Target: a density of 13.710 g/cm³ for Ir2B3 (C2/m), within 0.005 g/cm³, reached by adjusting the strain along [001] under uniaxial stress. Each run is an r2SCAN calculation in VASP. Only the settings -1.5, -0.75, 0, +0.75 and +1.5 % can be used for runs.

The search begins at 0 %, which gives 13.651 g/cm³. The value so far is too low. Since stretching a crystal usually lowers its density, -0.75 % was run next. It gave 13.680 g/cm³.

A straight line through the last two runs reaches the target at about -1.53 %. The nearest available setting, -1.5 %, gives 13.708 g/cm³. This is close enough to the target. The search was completed in three runs.